# Finding the pressure that gives a target density for VFeSb (half-Heusler)

For VFeSb (half-Heusler), I searched for the pressure that gives a density of 8.140 g/cm³ within 0.020 g/cm³, using r2SCAN in VASP. The setting can only take the values 0, 2, 4, 6 and 8 GPa.

At 0 GPa the result is 7.970 g/cm³. Current result: too low. Pressure raises the density, so the correction points one way, and 2 GPa is the next run. It gives 8.060 g/cm³. From a linear estimate the target lies at about 3.8 GPa, so next is 4 GPa, the closest available. It gives 8.146 g/cm³. Within tolerance. The answer is 4 GPa, with 8.146 g/cm³ (three runs in total).

Each run mentioned above is listed below, in the order it was performed.

| pressure (GPa) | density (g/cm³) |
|---|---|
| 0 | 7.970 |
| 2 | 8.060 |
| 4 | 8.146 |